You wanted to know what biaxial strain in the (110) plane brings the mean nearest-neighbour distance of CdTe (rock salt) to 2.990 Å, give or take 0.002 Å. I ran HSE06 calculations in VASP to find out. The set-up only allows runs at -1.5, -0.75, 0, +0.75 and +1.5 %, so I can't check any intermediate values.

The first run, at 0 %, gave 3.037 Å. Because stretching a crystal usually moves its atoms apart, a value that is too high tells you which side of the range to search. I therefore went to -0.75 % and got 3.014 Å.

Going by a straight line through the two most recent runs, the target should lie near -1.53 %. I used the nearest available setting, -1.5 %, which gave 2.991 Å. That falls within the tolerance, so no further runs were needed.